This section describes a search among 12 crystals of two elements for one whose elastic constant C44 equals 22.05 GPa, within 4.00 GPa. Each candidate is calculated individually with PBEsol in VASP 6.6.1.

The following table gives the volume per atom of each candidate, taken from previous calculations.

| candidate | structure | volume per atom (Å³) |
|---|---|---|
| Y2O3 | P-3m1 | 13.25 |
| TaTe4 | P4/mcc | 28.75 |
| KN2 | I4/mmm | 17.97 |
| ZnSe | P4_2/mnm | 23.64 |
| CuPt | R-3m | 13.40 |
| NbMo5 | P4/mmm | 15.66 |
| CuPt7 | Fm-3m | 14.60 |
| Li2Pt | P6/mmm | 13.12 |
| TaFe3 | Cu3Au type | 11.93 |
| TiCd | P4/nmm | 18.19 |
| SrCl2 | fluorite | 27.58 |
| RbN3 | P4/mmm | 19.18 |

Earlier results for crystals of two elements show that those with a larger volume per atom mostly have a lower elastic constant C44. This relation is used to guide the choice of candidates.

The first candidate is NbMo5, whose elastic constant C44 comes out as 99.30 GPa. Being above the target, this result points to a crystal with a larger volume per atom. SrCl2, whose volume per atom is 27.58 Å³, gives 10.13 GPa. As the result is too low, a candidate with a smaller volume per atom is taken next. For ZnSe (23.64 Å³), the calculation gives 21.35 GPa. The calculation for ZnSe yields 21.35 GPa, which is within the tolerance. This concludes the search after three runs.